### Finding the pressure that gives HfB2 (P6/mmm) the wanted elastic constant C13

We look for the pressure at which HfB2 (P6/mmm) has an elastic constant C13 of 139.04 GPa, within 2.00 GPa, and run PBEsol calculations in VASP 6.6.1 to find it. The workflow accepts only 0, 2.5, 5 and 10 GPa as settings, so the answer has to come from this list.

Our first run uses 0 GPa and returns 132.69 GPa.
We begin at the edge of the range and get a value that is too low. This leaves one direction open, so we continue with 5 GPa and obtain 147.79 GPa.
Fitting a straight line to the last two runs puts the target near 2.1 GPa. We take 2.5 GPa, the closest setting, which yields 140.25 GPa.
The result falls within the tolerance, and we stop after three runs.